Which share of Sn replaced by Pb gives Pd2GeSn (Pmn2_1) a density of 11.3 g/cm³ within 0.1 g/cm³? Calculations with PET-OMAD-S in UPET answer this. Calculations are available only at 0, 25, 50, 75 and 100 %.

We start at 0 % and obtain 9.7 g/cm³. Too low a value from the first run, made at the outermost setting, leaves one side to search. Running 50 % next yields 10.5 g/cm³.

By a linear estimate, the target lies at about 100 %. The next run uses 100 %, the nearest available, and gives 11.2 g/cm³. With the result this close to 11.3 g/cm³, within the tolerance, no further runs are needed. The search took three runs.